### The biaxial strain in the (100) plane required for a chosen minimum direct gap in Rb2Au2I5Cl (Cm)

Target: a minimum direct gap of 0.59 eV for Rb2Au2I5Cl (Cm), give or take 0.01 eV. The setting to find is the biaxial strain in the (100) plane. Calculations are done with mBJ in VASP. All structures were first relaxed with r2SCAN. The calculations here then started from them. The available settings are -3, -2, -1 and 0 %. There are no runs at any other setting.

At 0 %, the result is 0.68 eV. Too high at an extreme setting means the search can only move one way. The next run uses −2 % and returns 0.51 eV.

Draw a straight line through the last two points: it hits the target near −1.1 %. We take −1 %, the closest setting, and get 0.59 eV. That is within the tolerance, so the search stops here.